The question is which of 11 crystals that contain calcium has a maximum zone-centre phonon frequency without LO shift of 653.93 cm⁻¹, within 30.00 cm⁻¹. The maximum zone-centre phonon frequency without LO shift is calculated for one candidate at a time with MACE-MPA-0 in MACE.

From earlier calculations, volume per atom is available for every candidate and is given in the table below.

| candidate | structure | volume per atom (Å³) |
|---|---|---|
| BaCaMg2Zn2 | Amm2 | 26.39 |
| CaHf2PbO6 | I-42m | 13.65 |
| CaLu2ZrCu4 | R-3m | 19.76 |
| Ca3TiAs2C | P-6m2 | 22.87 |
| Ca3GeS | Pnma | 28.36 |
| CaZrB4C4 | P4/m | 9.58 |
| CaAlGe | P-6m2 | 22.93 |
| CaIn2C2 | P2/m | 18.75 |
| CaTiSnPbO6 | F-43m | 12.92 |
| CaZrPI | R3m | 25.18 |
| CsCa2Nb3O10 | P4/mmm | 15.31 |

Among crystals that contain calcium, maximum zone-centre phonon frequency without LO shift mostly falls as volume per atom rises according to earlier results. This trend was used to pick the next candidate.

For BaCaMg2Zn2, taken as the first candidate, 241.12 cm⁻¹ is obtained. To bring the result up, CaLu2ZrCu4 was tried, having a smaller volume per atom of 19.76 Å³. It gives 183.24 cm⁻¹. With CaLu2ZrCu4, the value moved away from the target, which the rule of thumb did not predict. Volume per atom therefore does not account for everything, and more candidates are tried. As the result is below the target, CaHf2PbO6 was chosen next for its smaller volume per atom (13.65 Å³). This gives 776.03 cm⁻¹. Taking the last two results as a straight line, the target corresponds to a volume per atom of roughly 14.91 Å³. CsCa2Nb3O10 (15.31 Å³) is the nearest remaining candidate, and 878.61 cm⁻¹ is obtained for it. Against expectation from volume per atom, the result for CsCa2Nb3O10 is further off. Thus volume per atom is not all that counts, and the search proceeds. As the result is above the target, CaIn2C2 was chosen next for its larger volume per atom (18.75 Å³). This gives 637.73 cm⁻¹. This is therefore the crystal that was being looked for, with the target of 653.93 cm⁻¹ met within tolerance.